## Search over pressure for a target density in Zr2Hf3Ti2Si5 (C2)

This search looks for the pressure at which Zr2Hf3Ti2Si5 (C2) has a density of 7.74 g/cm³, within 0.02 g/cm³. Each run uses PET-MAD-S 1.6 in UPET 0.3.1. Runs are available only at 0, 1.5, 3, 4.5 and 6 GPa.

The first run, at 0 GPa, gives 7.44 g/cm³. The last result was too low. The next setting was chosen on the side indicated by a known effect. That effect is that pressure raises the density. With 1.5 GPa, the value is 7.54 g/cm³. A linear estimate from the last two runs puts the target near 4.5 GPa. The closest setting is 4.5 GPa, which gives 7.74 g/cm³. The search finished after three runs. The last result is within the tolerance.

All runs are listed below in the order they were made.

```
pressure (GPa),density (g/cm³)
0,7.44
1.5,7.54
4.5,7.74
```